Target transverse speed of sound in crystals of three elements

Goal: a transverse speed of sound of 1.68 km/s, within 0.07 km/s, among 13 crystals of three elements. Method PET-OMAD-S, program UPET, one crystal per run. Known values of volume per atom from previous calculations, per candidate:

```
candidate  structure  volume per atom (Å³)
NaBiS2          R-3m                  23.5
HfNbC2        P4/mmm                  11.6
AlIn2As3       P-3m1                  21.1
LuVO4       I4_1/amd                  12.9
Zr4P3N         Pm-3m                  16.5
GaIn2P3         P3m1                  23.6
CaCuPt4         Cmmm                  17.1
NbCu3Te4       P-43m                  25.3
IrMoGe2         P2_1                  14.8
Cs3KH4         Pm-3m                  28.8
TaNbBi2         Imm2                  22.4
TiTaSi2        P-6m2                  15.1
CaAl2Ga2       P-3m1                  21.8
```

Among crystals of three elements, those with a larger volume per atom have mostly had a lower transverse speed of sound in earlier results, so the search uses volume per atom as a guide. Run 1, TiTaSi2: transverse speed of sound 3.04 km/s. Too high, so the search moves to a larger volume per atom. GaIn2P3, with 23.6 Å³, gives 2.70 km/s. Above target, so larger volume per atom next: Cs3KH4, volume per atom 28.8 Å³, gives 1.57 km/s. To bring the result up, NbCu3Te4 is calculated next, with a smaller volume per atom of 25.3 Å³. It gives 1.66 km/s. That meets the target of 1.68 km/s, so this crystal is the one looked for. Stopped after four runs.